The task is to determine at which biaxial strain in the (001) plane the in-plane stress of NaFeSn2O6 (C2/c) comes to 1.43 GPa within 0.10 GPa. Each run is a PBEsol calculation in VASP 6.6.1. Only the settings -1.6, -0.8, +0.8 and +1.6 % are open to calculation, so the search proceeds over this list alone.

We begin at -0.8 % and obtain -0.75 GPa. At this stage the value is too low. It is known that more stretching needs more tensile stress, and so the setting +0.8 % should bring the value closer to the target. The run gives 0.72 GPa. The straight line through the two latest runs meets the target at about +1.57 %. Taking the nearest available setting, +1.6 %, we find 1.41 GPa. This is within the tolerance of the target, so the search ends here.